### Tuning the volume per atom of SiGeO4 (P2_1) by strain along [100] under uniaxial stress

Calculations (SevenNet-l3i5, SevenNet 0.13.0) are used to find at which strain along [100] under uniaxial stress the volume per atom of SiGeO4 (P2_1) equals 15.96 Å³, to within 0.04 Å³. Calculations can be carried out at -3, -1.5, 0, +1.5 and +3 % and at no other settings.

The first run is made at 0 %. Result: 15.53 Å³. Result so far: too low. It is known that stretching a crystal usually gives it more volume. Accordingly, +1.5 % was run next and gave 15.75 Å³. By a straight line through the two latest results, the target lies at about +2.9 %. The run at +3 %, nearest to it, gives 15.97 Å³. This is within the tolerance, and the search ends.